### Which of the crystals of space group Pmm2 that contain rhodium meets a target Fermi velocity

Among 9 crystals of space group Pmm2 that contain rhodium, one with a Fermi velocity of 2.35 ×10⁵ m/s within 0.10 ×10⁵ m/s is the goal. We compute the Fermi velocity candidate by candidate with PBEsol in VASP.

Earlier calculations supply the mean nearest-neighbour distance for all candidates, and the table below lists them.

| candidate | mean nearest-neighbour distance (Å) |
|---|---|
| RhRu3 | 2.634 |
| NiPd2Rh | 2.594 |
| PtRhMo2 | 2.723 |
| PtRh2Mo | 2.672 |
| AlCuRh2 | 2.570 |
| AlNiCuRh | 2.529 |
| Co2NiRh | 2.478 |
| Cu2AgRh | 2.608 |
| CoRhRu2 | 2.571 |

The choice follows a trend from earlier results for crystals of space group Pmm2 that contain rhodium: those with a larger mean nearest-neighbour distance mostly have a higher Fermi velocity.

The search starts with PtRh2Mo, whose Fermi velocity comes out at 3.53 ×10⁵ m/s. That is too high, so the next candidate has a smaller mean nearest-neighbour distance: NiPd2Rh, at 2.594 Å. It gives 2.28 ×10⁵ m/s. This crystal fits the target of 2.35 ×10⁵ m/s, and the search concludes after two runs in total.